This search targets a defect formation energy of 4.15 eV, within 0.20 eV, among 12 chromium vacancies. Each candidate is calculated separately with PBE in the unnamed plane-wave code.

Earlier calculations give the maximum shift of a host atom of each candidate:

| candidate | crystal structure | defect | max. shift of a host atom (Å) |
|---|---|---|---|
| ZnCr2O4 | I4_1/amd | Cr vacancy, cell of 27 atoms | 0.3 |
| Cr4AlCuS8 | F-43m | Cr vacancy, cell of 27 atoms | 0.2 |
| Cr2SiGeSe6 | – | Cr vacancy, sheet, cell of 29 atoms | 0.2 |
| NbCr2 | cubic Laves | Cr vacancy, cell of 23 atoms | 0.1 |
| SrCrO3 | cubic perovskite | Cr vacancy, cell of 39 atoms | 0.3 |
| Cr2CdS4 | spinel | Cr vacancy, cell of 27 atoms | 0.3 |
| HfTiCrN3 | Imm2 | Cr vacancy, cell of 29 atoms | 0.1 |
| Nb2CrB2 | P4/mbm | Cr vacancy, cell of 29 atoms | 0.1 |
| HfNbCrN3 | P3m1 | Cr vacancy, cell of 23 atoms | 0.1 |
| CrMoCN | Pmm2 | Cr vacancy, cell of 31 atoms | 0.1 |
| CrSb2 | I4/mcm | Cr vacancy, cell of 23 atoms | 0.1 |
| NaLiCr2O4 | P-1 | Cr vacancy, cell of 31 atoms | 0.2 |

Earlier results for chromium vacancies show that a larger maximum shift of a host atom mostly goes with a higher defect formation energy, which guides the choice of candidates. The search begins with the Cr vacancy in Cr2SiGeSe6. Its calculated defect formation energy is 3.18 eV. To raise the result, the search moves to a larger maximum shift of a host atom with the Cr vacancy in ZnCr2O4 (0.3 Å), which gives 4.06 eV. No further candidates need to be examined, since this crystal meets the tolerance.